Searching over pressure for a target minimum optical phonon frequency in Cd (hcp)

Here we search for one setting. What pressure brings the minimum optical phonon frequency of Cd (hcp) to 43.2 cm⁻¹? We accept any result within 0.7 cm⁻¹. The runs use VASP with r2SCAN. The answer must come from the settings we can actually run. Those are 0, 1.5, 3 and 4.5 GPa, and only those.

We start at 0 GPa. The result is 35.4 cm⁻¹.

The first run sat at the edge of the available settings. Its result was too low, so every remaining candidate lies on one side. We try 1.5 GPa and get 43.3 cm⁻¹. The result lies within the tolerance. The search is over after two runs.